## The biaxial strain in the (001) plane at which SiGeS4 (I-4) attains a prescribed band gap

The biaxial strain in the (001) plane is varied until the band gap of SiGeS4 (I-4) lies within 0.01 eV of 2.21 eV. The band gap is obtained with PBEsol in GPAW. Only the settings -1, 0, +1 and +2 % are available for calculation.

At 0 %, the first run yields 2.26 eV. This value is too high. One run does not show which way to move, so a second run is made at +2 %. It gives 2.36 eV.

A linear estimate gives about −1.0 %. The nearest setting that can be used is −1 %. It gives 2.21 eV. This result matches the target of 2.21 eV within the tolerance. The search ends here, after three runs.